In this exercise, we search 14 crystals of space group Amm2 for one with a formation energy of -0.903 eV/atom, to within 0.100 eV/atom. Each candidate is calculated separately with LAK in VASP 6.6.1. The following table shows the volume per atom for all candidates, known from earlier calculations.

| candidate | volume per atom (Å³) |
|---|---|
| ScPb2BiO6 | 15.1 |
| TiTaSi4 | 14.7 |
| AlGaIn2Sb3As | 32.0 |
| KScZr2O6 | 14.4 |
| Li5PS4Cl2 | 18.6 |
| Ge4Sn3Pb | 31.6 |
| SrZrO3 | 14.6 |
| Mo2Si3Ge | 14.0 |
| Ca2GaSb | 28.7 |
| Si3Ge4Pb | 24.7 |
| Be3CdSeS3 | 18.3 |
| KYSn2O6 | 13.4 |
| CdHg3SeS3 | 28.3 |
| Y3Sc3FeSb2 | 25.3 |

For crystals of space group Amm2, a larger volume per atom mostly goes with a higher formation energy, according to earlier results. This helps us decide which candidate to try.

For Ca2GaSb, our first candidate, the calculation gives -0.699 eV/atom.

We need a lower result, which points to a smaller volume per atom. Y3Sc3FeSb2, with 25.3 Å³, gives -0.444 eV/atom.

With Y3Sc3FeSb2, the result moved the wrong way. The rule of thumb does not always hold, so other things besides the volume per atom matter. The search continues. Since we are above the target, we move to a smaller volume per atom and try Si3Ge4Pb, with a volume per atom of 24.7 Å³. This gives 0.183 eV/atom.

Si3Ge4Pb does not follow the rule of thumb and moves us away from the target. The volume per atom is only a rough guide, so we carry on. Since we are above the target, we move to a smaller volume per atom and try Be3CdSeS3, with a volume per atom of 18.3 Å³. This gives -0.887 eV/atom.

At -0.887 eV/atom, the result for Be3CdSeS3 meets the target of -0.903 eV/atom. In total, four runs were made.